**Adjusting strain along [0001] under uniaxial stress to reach a chosen volume per atom in Cd2SiGeO6 (R3)**

At which strain along [0001] under uniaxial stress does the volume per atom of Cd2SiGeO6 (R3) come to 11.03 Å³, within 0.01 Å³? Calculations with PBEsol, run in GPAW 26.7.0, are used to settle this. The available settings are 0, +0.8, +1.6 and +2.4 %, and runs at any other setting are not possible.

The first run, at 0 %, gives 10.88 Å³.

The value obtained so far is too low. Because stretching a crystal usually gives it more volume, the search moves to +0.8 %, which gives 10.93 Å³.

A straight line through the last two runs reaches the target at about +2.40 %. The nearest available setting is +2.4 %, which gives 11.03 Å³.

The value is close enough to the target, and the workflow ends the search at this point.